Among 14 elemental crystals, we calculate the Grüneisen parameter of one candidate at a time with PET-OMAD-S in UPET 0.3.1, looking for one within 0.08 of 1.03.

We can start from earlier results, which give the following values of bulk modulus for the candidates.

```
candidate      bulk modulus (GPa)
Lu (hcp)                    47.54
Mn (fcc)                   277.39
Ru (hcp)                   325.69
Zr (hcp)                    87.54
Sb (R-3m)                   38.48
W (bcc)                    294.72
Cu (R-3m)                  151.94
Rh (R-3m)                  287.37
Ti (P6/mmm)                101.91
Y (hcp)                     36.13
Tc (fcc)                   266.33
Cr (bcc)                   246.79
Pd (P6_3/mmc)              198.39
Ir (R-3m)                  370.06
```

Earlier results for elemental crystals offer a useful guide: those with a higher bulk modulus mostly have a larger Grüneisen parameter as well.

First up is Ti, and its Grüneisen parameter is 1.83. That is too high, so the next pick has a lower bulk modulus: Y, at 36.13 GPa. It gives 0.55. Drawing a straight line through the last two points suggests a bulk modulus of roughly 60.80 GPa. The nearest remaining candidate is Lu (47.54 GPa), which gives 0.94. The value lies below the target. A crystal with a higher bulk modulus should help, so Zr (87.54 GPa) is next, giving 0.98. So this is the crystal we set out to find, and it took four runs to get there.